Which of 12 crystals of space group R-3c that contain oxygen has a band gap of 4.31 eV, within 0.20 eV? We calculate the band gap for one candidate at a time, with WC in FLEUR MaX-R8.1. Before these calculations, all structures had been relaxed with PBE.

The mean atomic mass is available for all candidates:

\begin{tabular}{lr}
\hline
candidate & mean atomic mass (u) \\
\hline
Bi2O3 & 93.2 \\
LiBiO3 & 52.8 \\
Sc2O3 & 27.6 \\
Ga2O3 & 37.5 \\
LaGaO3 & 51.3 \\
Y2O3 & 45.2 \\
YAlO3 & 32.8 \\
LaAlO3 & 42.8 \\
LiNbO3 & 29.6 \\
Al2O3 & 20.4 \\
Tl2O3 & 91.4 \\
Lu2O3 & 79.6 \\
\hline
\end{tabular}

Earlier results for crystals of space group R-3c that contain oxygen show that those with a higher mean atomic mass mostly have a smaller band gap. This guides the choice. Starting with LiNbO3, we obtain a band gap of 2.47 eV. The value falls short, so we choose a lower mean atomic mass. Al2O3, with 20.4 u, gives 5.78 eV. The last two results, joined by a straight line, point to a mean atomic mass near 24.5 u. Among those left, Sc2O3 at 27.6 u is closest, and it gives 4.13 eV. With the target, 4.31 eV, met, this is the crystal sought. The search ends after three runs.